### Searching among crystals that contain nitrogen for a chosen band gap

Which of 12 crystals that contain nitrogen has a band gap of 1.797 eV, within 0.100 eV? Calculations with LDA in GPAW are run for one candidate at a time. The geometries used here come from an earlier relaxation with r2SCAN.

For each candidate the mean atomic mass is known in advance, as listed below.

| candidate | mean atomic mass (u) |
|---|---|
| W3Mo2N5 (Cm) | 81.3 |
| Hf3Si6Ge3N16 (P1) | 40.9 |
| TaMoN2 (P-6m2) | 76.2 |
| AlGa3B2N6 (Cm) | 28.5 |
| TaNbN2 (Pmm2) | 75.5 |
| AlGa2PN2 (I-4m2) | 37.6 |
| CuPN2 (I-42d) | 30.6 |
| ScGaIn4N6 (P3) | 54.8 |
| AlGa2N3 (Cmc2_1) | 34.7 |
| InAlN2 (P-6m2) | 42.5 |
| Si6Ge3Sn3N16 (P1) | 34.5 |
| AlGa5As2N4 (P3m1) | 48.5 |

In crystals that contain nitrogen, the band gap and the mean atomic mass have mostly varied in opposite directions in earlier results. The search relies on this tendency when choosing candidates.

The search starts with TaMoN2, which gives 0.000 eV. Too low a value calls for a lower mean atomic mass. The candidate AlGa5As2N4, with 48.5 u, is calculated next and gives 0.000 eV. The result is below the target. Moving to a lower mean atomic mass leads to CuPN2, whose mean atomic mass is 30.6 u. The calculation gives 1.852 eV. This crystal meets the target of 1.797 eV within the tolerance. Three runs were needed in total.